# Which of the crystals that contain indium has the wanted estimated Vickers hardness

Among 11 crystals that contain indium, we look for one whose estimated Vickers hardness is 5.21 GPa, allowing 0.10 GPa. Each candidate's estimated Vickers hardness is calculated in turn using MACE-MPA-0 in MACE. For reference, the table lists the bulk modulus of each candidate, taken from earlier calculations.

| candidate | structure | bulk modulus (GPa) |
|---|---|---|
| In3SbAs2 | Imm2 | 45.51 |
| AlGaIn2P4 | P-42m | 80.89 |
| AlGaInSb3 | P-4m2 | 47.14 |
| Al2In2SbAs2P | Pm | 60.87 |
| AlIn3N4 | P-43m | 133.21 |
| Al2GaIn3Sb4As2 | Cm | 48.33 |
| In3B2As3P2 | R3m | 69.38 |
| Al2InAs3 | P3m1 | 67.17 |
| In4SbAsP2 | P-4m2 | 54.56 |
| Al2In3P5 | R3m | 80.09 |
| In5As2P2N | R3m | 65.82 |

Within crystals that contain indium, those with a higher bulk modulus have in earlier results mostly shown a higher estimated Vickers hardness, so the bulk modulus serves as a guide when choosing among the candidates.

The first candidate is In4SbAsP2, whose estimated Vickers hardness comes out at 3.23 GPa.

Since the result is below the target, we turn to a crystal with a higher bulk modulus, namely AlGaIn2P4 (80.89 GPa). It gives 5.76 GPa.

Drawing a straight line through the last two results, we expect the target near a bulk modulus of 75.17 GPa. The closest remaining candidate is Al2In3P5 (80.09 GPa), which yields 5.24 GPa.

The search is thus finished after three runs, since this crystal is the one we set out to find.